Here we search for the biaxial strain in the (001) plane that gives Cr2InAgO8 (I-4) a density of 5.597 g/cm³, to within 0.004 g/cm³. The calculations are done with PET-OMAD-S, using UPET. Before we look for an answer, keep in mind that calculations can only be run at a fixed set of settings, namely -0.8, 0, +0.8 and +1.6 %.

As a starting point we choose +0.8 %, and the calculation gives 5.545 g/cm³.
The value so far is too low. We know that stretching a crystal usually lowers its density, so the next setting should lie on the side this points to. We try 0 %, which gives 5.572 g/cm³.
A straight line through the last two runs reaches the target at about -0.74 %. The nearest setting available is -0.8 %, and it gives 5.598 g/cm³.
This is within the tolerance, so we stop. In total the search needed three runs.